Which shear strain between [001] and [110] brings the band gap of Ti2Pt2SiGe (P-4m2) to 0.974 eV, give or take 0.010 eV? Runs with SCAN in VASP settle it. The structures themselves come from an earlier relaxation with PBEsol. The available runs cover 0, +2.25, +4.5 and +6.75 % and nothing in between.

A first run at +2.25 % returns 1.059 eV.

That is too high, and a single run does not show which way to go, so a second run follows at +4.5 %. It gives 0.970 eV.

This result falls inside the tolerance, and the search stops here.

An interpolation between the runs places exactly 0.974 eV near +4.40 %.